Question: which of 10 crystals that contain nitrogen has a band gap of 8.46 eV, within 0.20 eV? We calculate the band gap with PBE0 in the unnamed code, one candidate at a time.

For each candidate we already have the mean atomic mass:

\begin{tabular}{lrr}
\hline
candidate & structure & mean atomic mass (u) \\
\hline
Mg3PN & Pm-3m & 24 \\
InN & zinc blende & 64 \\
NH4Br & P-43m & 16 \\
InN & wurtzite & 64 \\
BN & Fmm2 & 12 \\
GaN & zinc blende & 42 \\
H4NF & P6\_3mc & 6 \\
LaN & rock salt & 76 \\
KCSN & Pbcm & 24 \\
AlN & zinc blende & 20 \\
\hline
\end{tabular}

Earlier results on crystals that contain nitrogen link the two properties. Where the mean atomic mass is higher, the band gap is mostly smaller, and this guides which candidate to try. GaN first. Its band gap is 3.70 eV. Too low. So next a crystal with a lower mean atomic mass: H4NF, whose mean atomic mass is 6 u. It gives 8.59 eV. That settles it. This crystal is the one looked for.